Question: at which biaxial strain in the (100) plane does the minimum direct gap of Ga3InP4 (Cm) reach 0.96 eV, within 0.02 eV? We answer it with calculations using LDA in GPAW 26.7.0. All structures were first relaxed with PBEsol. The calculations here then started from them. The available settings are 0, +1.2, +2.4 and +3.6 %. There are no runs at any other setting.

At 0 %, the result is 1.07 eV.

We started at one end of the settings and landed too high. So the search continues on the only side left, with +2.4 %, giving 0.75 eV.

Draw a straight line through the last two points: it hits the target near +0.8 %. We take +1.2 %, the closest setting, and get 0.95 eV.

Inside the tolerance. The search finishes after three runs.